For ZrN (rock salt), the pressure that gives a volume per atom of 11.960 Å³ within 0.030 Å³ is determined with optB88-vdW, using VASP. Runs are possible only at the following settings: 0, 4, 8 and 16 GPa.

The initial calculation is performed at 0 GPa and yields 12.144 Å³. Because pressure lowers the volume per atom, and the value so far is too high, the search was moved to 8 GPa. A value of 11.788 Å³ was found. From a straight line through the two most recent results, the target is expected near 4.1 GPa. At 4 GPa, the closest available setting, 11.959 Å³ is obtained. This is within the tolerance, and the search ends after three runs.

A complete list of the runs, in the order in which they were carried out, is given below.

```
pressure (GPa)  volume per atom (Å³)
0                             12.144
8                             11.788
4                             11.959
```